**Finding the biaxial strain in the (001) plane that gives NiCu (P4/mmm) a wanted density**

At which biaxial strain in the (001) plane does the density of NiCu (P4/mmm) reach 9.59 g/cm³, within 0.01 g/cm³? This is answered with PBEsol calculations in the unnamed code. Possible runs are restricted to the settings -2.4, -1.6, -0.8 and 0 %.

A first calculation at 0 % gives 9.42 g/cm³.
The value so far is too low. Since stretching a crystal usually lowers its density, the next setting should lie on the side that corrects this, so the next run uses -1.6 %. It gives 9.53 g/cm³.
Drawing a straight line through the last two points puts the target near -2.47 %. We run at -2.4 %, the closest setting, and get 9.59 g/cm³.
Since this lies within the tolerance, the setting is accepted and the search ends.

All runs from this search are collected below in the order they were carried out.

```
strain (%)  density (g/cm³)
0                      9.42
-1.6                   9.53
-2.4                   9.59
```